# Finding the thickness of a film with (010) faces that gives Zn4TeSeS2 (Cm) the wanted minimum direct gap

We look for the thickness of a film with (010) faces that gives Zn4TeSeS2 (Cm) a minimum direct gap of 1.905 eV, within 0.030 eV, using PBE calculations in GPAW 26.7.0. For this exercise, the available settings are limited to 4, 6.1, 8.1 and 10.1 Å.

The search begins at 8.1 Å, which gives 2.031 eV. At this point the result is too high, but one run cannot show the direction. A second run at 4 Å yields 2.590 eV.

Since the last step went the wrong way, we go to 10.1 Å instead and obtain 1.905 eV. This result lies within the tolerance, and the search ends here.